# Searching films that contain selenium for a chosen ionisation energy

Among 13 films that contain selenium, we search for one with an ionisation energy of 4.732 eV, within 0.060 eV, calculating each candidate in turn with PBE in CP2K 2026.2. A prior relaxation with LDA fixes the crystal structures used here.

From earlier calculations, the band gap of each candidate is known. The values are as follows.

```
candidate           crystal structure    film  band gap (eV)
GaCuSe2(110)                    I-42d   3.9 Å            1.9
Zn3Cd2Se2S3(11-20)                R3m   3.9 Å            2.5
Mg2SeS(11-20)                     R3m  10.1 Å            2.9
MgSnSeS(11-20)                    R3m   7.8 Å            1.3
Zn5Se2S3(11-20)                   R3m   5.7 Å            2.5
ZnSe(110)                 zinc blende   7.9 Å            2.0
Bi2SeO2(101)                   I4/mmm   3.7 Å            1.7
K2Se(111)                antifluorite  17.2 Å            2.2
Sb4Te3Se3(010)                     Cm   6.2 Å            0.3
Pb2TeSe(11-20)                   R-3m   4.4 Å            1.2
LiSbSe2(010)                       Cm   5.6 Å            0.2
TlSe(101)                      I4/mcm   7.8 Å            0.5
Cd3Te2Se(11-20)                  P3m1   6.7 Å            1.7
```

Earlier results for films that contain selenium show that those with a larger band gap mostly have a higher ionisation energy as well. This trend guides the choice of candidates.

1. The search starts with Pb2TeSe(11-20). Its ionisation energy is 4.604 eV.
2. That is too low, so we pick a crystal with a larger band gap: MgSnSeS(11-20), with 1.3 eV. It gives 4.792 eV.

With that, the search finds its crystal and ends.